Search over pressure for a given lattice parameter a of Al2Cu5Pt (R-3m)

The aim is to find the pressure at which the lattice parameter a of Al2Cu5Pt (R-3m) reaches 4.151 Å, within 0.003 Å. This is determined from EAM calculations in LAMMPS. Only the following settings can be computed: 0, 2, 4 and 6 GPa.

The first run, at 0 GPa, gives 4.177 Å.

So far the result is too high. It is known that pressure usually shortens the lattice parameters. This points to 2 GPa as the next setting, and it gives 4.152 Å.

This run is within the tolerance. No further settings are tried.